## Search among sulfur vacancies in crystals that contain sulfur for a wanted defect formation energy

Which of 11 sulfur vacancies in crystals that contain sulfur has a defect formation energy of 3.13 eV, within 0.08 eV? To answer this, the defect formation energy was calculated for one candidate at a time with PBE+D3(BJ) in VASP 6.6.1. The maximum shift of a host atom of each candidate, known from earlier calculations, is listed in the following table.

```
candidate   crystal structure                                                                 defect  max. shift of a host atom (Å)
ZrSnSe2S2                P3m1                             S vacancy (next to 3 Sn), cell of 23 atoms                          0.678
NbWS4                     R3m                              S vacancy (site 1 of 4), cell of 23 atoms                          0.037
WSeS                       Pm                              S vacancy (site 4 of 4), cell of 23 atoms                          0.079
ZrS2                CdI2 type  S vacancy, −4.5% biaxial strain in the (0001) plane, cell of 26 atoms                          0.261
WMo3S8                   Pmm2                              S vacancy (site 1 of 4), cell of 23 atoms                          0.039
TaWS4                   P-6m2                              S vacancy (next to 3 W), cell of 23 atoms                          0.040
NbWMo2S8                 P3m1                              S vacancy (site 4 of 8), cell of 35 atoms                          0.059
NbS2Cl2                  C2/m                              S vacancy (site 2 of 2), cell of 29 atoms                          0.865
VS2                  P6_3/mmc                                            S vacancy, cell of 23 atoms                          0.510
NbMo3S8                  Pmm2                              S vacancy (site 4 of 4), cell of 23 atoms                          0.046
Ti2Sn2TeS7                 Pm                              S vacancy (site 7 of 7), cell of 23 atoms                          0.776
```

Earlier results for sulfur vacancies in crystals that contain sulfur show that those with a larger maximum shift of a host atom mostly have a lower defect formation energy. This trend guided the choice of candidates.

The first candidate is the S vacancy in NbMo3S8, with a calculated defect formation energy of 3.45 eV.

As the value is above the target, the S vacancy in WSeS is chosen next for its larger maximum shift of a host atom of 0.079 Å, and it gives 3.67 eV.

Contrary to the rule of thumb, the value for the S vacancy in WSeS lies further from the target, which indicates that the maximum shift of a host atom alone does not decide the outcome. As the value is above the target, the S vacancy in ZrS2 is chosen next for its larger maximum shift of a host atom of 0.261 Å, and it gives 3.13 eV.

Because this result lies within the tolerance, this crystal is the one sought, identified after three runs.